Calculations with PET-OMat-S in UPET were run one candidate at a time to find which of 9 crystals of space group P6_222 gives a shear modulus of 124.13 GPa within 4.00 GPa. Earlier calculations had given the following values of mean nearest-neighbour distance for the candidates.

| candidate | mean nearest-neighbour distance (Å) |
|---|---|
| Mg2Pt | 2.7463 |
| MoPb2 | 2.9938 |
| TaVSi4 | 2.5469 |
| WSi2 | 2.5776 |
| Mg2Pd | 2.7555 |
| NbSi2 | 2.5927 |
| Al2Sn | 3.0019 |
| MoSi2 | 2.5596 |
| CrSn2 | 2.8848 |

For crystals of space group P6_222, earlier results indicated that the shear modulus was mostly lower where the mean nearest-neighbour distance was larger. The search made use of this. Run one was done for WSi2 and gave 129.83 GPa. Too high. The next candidate, NbSi2, had a larger mean nearest-neighbour distance (2.5927 Å) and gave 122.93 GPa. The requirement was met, and no further crystals were examined.